## Determination of the thickness of a film with (111) faces at which Mg2Ge (antifluorite) attains a specified band gap

A value of the thickness of a film with (111) faces is sought for which Mg2Ge (antifluorite) has a band gap of 1.057 eV, within 0.010 eV. The band gap is calculated with r2SCAN using VASP 6.6.1. The available settings are restricted to 3.7, 7.4, 11 and 14.7 Å.

Starting at 7.4 Å, the calculation yields 1.015 eV. Too low a value is obtained, and with one run alone the direction cannot be judged. A second run at 3.7 Å gives 1.050 eV. The target of 1.057 eV is thus reached within the tolerance, and the search ends here.